For GaBO3 (R-3c), the strain along [0001] under uniaxial stress is varied until the basal-plane lattice thermal conductivity at 300 K comes to 18.07 W/(m K) within 0.20 W/(m K). Runs use VASP 6.6.1 with PBEsol. Runs are possible only at -1.6, -0.8, 0, +0.8 and +1.6 %.

Run 1 at 0 %: 16.52 W/(m K). This is too low, and one run does not show which way to go, so a second run is made at -1.6 %. It gives 18.07 W/(m K). This is within the tolerance, so the search ends.